For Si3GeC4 (Cm), which biaxial strain in the (001) plane gives an in-plane stress of -2.7 GPa, within 0.6 GPa? We answer this with calculations in tblite, using GFN1-xTB. Only the settings -2, -1, +1 and +2 % are available for calculation.

We begin at -2 %, which gives -6.3 GPa.

The current value is too low. It is known that more stretching needs more tensile stress, so the appropriate next step is +1 %, for which the value is 2.8 GPa.

From the last two runs, a linear estimate places the target near -0.8 %. The run at -1 %, the nearest available, yields -3.0 GPa.

This is within the tolerance of the target, and the search is complete.